The search determines the share of Ba replaced by Sr at which the density of Ba2CaMoO6 (Fm-3m) reaches 4.923 g/cm³ to within 0.040 g/cm³, using PBE calculations in VASP. Values exist only at 0, 25, 50, 75 and 100 %, with no intermediate settings.

A first calculation at 25 % yields 5.355 g/cm³. The value is too high, and one run does not show which way to go, so 0 % is tried next: 5.567 g/cm³. By a straight line through the two latest runs, the target lies at about 76 %, so 75 % is next, giving 4.917 g/cm³. This meets the target within the tolerance and concludes the search.